The aim is a maximum zone-centre phonon frequency without LO shift of 227 cm⁻¹, within 7 cm⁻¹, among 11 crystals of three elements. Each candidate gets its own PET-OMat-S+D3(BJ) calculation in UPET 0.3.1.

Previous calculations give these mean nearest-neighbour distances for the candidates.

| candidate | structure | mean nearest-neighbour distance (Å) |
|---|---|---|
| Al5Sb3Te3 | Pmm2 | 2.62 |
| As2Te2Se | R-3m | 2.80 |
| ZnPbTe2 | P-6m2 | 2.79 |
| BiSbTe3 | R3m | 3.06 |
| GaInSe2 | P-6m2 | 2.56 |
| K2NiCl4 | P4/mmm | 2.48 |
| Sc4Te3S3 | Cm | 2.67 |
| IrSbTe | Pca2_1 | 2.65 |
| KZnP | P6_3/mmc | 2.70 |
| HgPbSe2 | P3m1 | 2.72 |
| TiSiC2 | R3m | 1.93 |

For crystals of three elements, past results show a larger mean nearest-neighbour distance usually together with a lower maximum zone-centre phonon frequency without LO shift. Candidates are picked accordingly.

The search starts with BiSbTe3, whose maximum zone-centre phonon frequency without LO shift comes out at 161 cm⁻¹.

Too low. Next is As2Te2Se, which has a smaller mean nearest-neighbour distance (2.80 Å), giving 229 cm⁻¹.

This is the crystal we were looking for, so the search stops here.